We search 10 films that contain silicon for a work function of 4.66 eV, within 0.04 eV, calculating one candidate at a time with PBE in GPAW. The following table gives each candidate with its mean nearest-neighbour distance, taken from earlier calculations.

\begin{tabular}{lrrr}
\hline
candidate & crystal structure & film & mean nearest-neighbour distance (Å) \\
\hline
TiSiGe(001) & C2/c & 8.7 Å & 2.5375 \\
LaRhSi3(100) & I4mm & 4.3 Å & 2.5585 \\
TiWSi2(010) & P-6m2 & 5.9 Å & 2.5076 \\
NiSi2(110) & fluorite & 11.5 Å & 2.3247 \\
W2Si3Ge(010) & Amm2 & 9.2 Å & 2.5437 \\
CoSi2(11-20) & CdI2 type & 5.6 Å & 2.2503 \\
NiPtSi(110) & half-Heusler & 5.9 Å & 2.3615 \\
WSiC2(11-20) & P3m1 & 4.7 Å & 1.8760 \\
RuSi(001) & P2\_13 & 9.5 Å & 2.4228 \\
HfTiSi2(010) & – & 8 Å, Hf at the surface & 2.6475 \\
\hline
\end{tabular}

The choice is guided by earlier results for films that contain silicon, in which a larger mean nearest-neighbour distance mostly coincides with a smaller work function. We start with NiSi2(110), which gives 4.61 eV. Below the target, the search moves to a smaller mean nearest-neighbour distance and takes CoSi2(11-20) (2.2503 Å). This gives 4.67 eV. This crystal satisfies the tolerance and is the one looked for, and the search concludes after two runs.